Which of 11 crystals of four elements has an effective electron mass of 0.445 mₑ, within 0.030 mₑ? The candidates were calculated one at a time with r2SCAN in VASP 6.6.1 to answer this. The table below lists the minimum direct gap of each candidate, as known from earlier calculations.

| candidate | structure | minimum direct gap (eV) |
|---|---|---|
| GeSnTeSe | P4mm | 0.4 |
| MgGaInO4 | R3m | 2.9 |
| CsAlSiO4 | P6_3 | 5.4 |
| V2AlGaO8 | P-1 | 2.2 |
| ZnCd2HgSe4 | P3m1 | 0.5 |
| K4ZnHgCl8 | Pm | 3.5 |
| LaTaPb2O6 | P4/mmm | 0.3 |
| Ba3ZrHf2O9 | P4/mmm | 4.1 |
| Zn3Cd2Se4S | R3m | 1.3 |
| Sc3Al2GaN6 | Amm2 | 2.2 |
| Zn2CdWO6 | Imm2 | 1.8 |

Among crystals of four elements, a larger minimum direct gap has mostly gone along with a larger effective electron mass in earlier results, which served as a guide in this search.

The first candidate is ZnCd2HgSe4, whose effective electron mass comes out as 0.064 mₑ. As the result falls short of the target, Zn3Cd2Se4S, with a larger minimum direct gap of 1.3 eV, is calculated next and gives 0.121 mₑ. Being too low, the result leads to V2AlGaO8, a candidate with a larger minimum direct gap of 2.2 eV. Its calculation gives 2.619 mₑ. A linear estimate based on the last two results suggests a minimum direct gap of about 1.4 eV. The nearest remaining candidate is Zn2CdWO6, at 1.8 eV, with a result of 0.453 mₑ. The value is close enough to 0.445 mₑ to identify this crystal as the one sought, after four runs.